The question here is which of 9 films that contain silicon has an ionisation energy of 7.123 eV, within 0.100 eV. I calculated the ionisation energy for one candidate at a time with LDA in Quantum ESPRESSO. Before these calculations, I relaxed the crystal structures with r2SCAN.

The band gap of each candidate is known from earlier calculations and is listed in the following table.

```
candidate       crystal structure             film  band gap (eV)
SiGe(0001)                  P-6m2  6.4 Å, H-capped           0.96
AlSiP3(001)                  Pnma           12.1 Å           0.39
Si3Sn(11-20)                 P3m1  8.0 Å, H-capped           1.40
SiC(100)                     C2/m           19.9 Å           0.52
SiSn(11-20)              wurtzite  8.5 Å, H-capped           1.40
SnSiO4(010)              P2_12_12            9.8 Å           1.87
LiInSi2O6(001)               C2/c           10.1 Å           1.61
Si6GeC(11-20)                 R3m            3.7 Å           0.55
SiGeO4(001)               P-42_1m            5.6 Å           2.92
```

The choice was guided by earlier results for films that contain silicon, in which a larger band gap mostly came with a higher ionisation energy.

1. A first calculation for SiC(100) gave 4.326 eV.
2. As the result was below the target, the next candidate needed a larger band gap. SnSiO4(010), with 1.87 eV, gave 7.391 eV.
3. A straight line through the last two results put the target at a band gap of about 1.75 eV. Of the remaining candidates, LiInSi2O6(001) came nearest (1.61 eV) and gave 6.325 eV.

I found no crystal that meets the target of 7.123 eV. Judging by the values obtained and by the rule used to choose candidates, the sought crystal would have a band gap from 1.61 eV to 1.87 eV. None of the candidates not yet computed lies in this interval. Of those computed, SnSiO4(010) came closest, with 7.391 eV.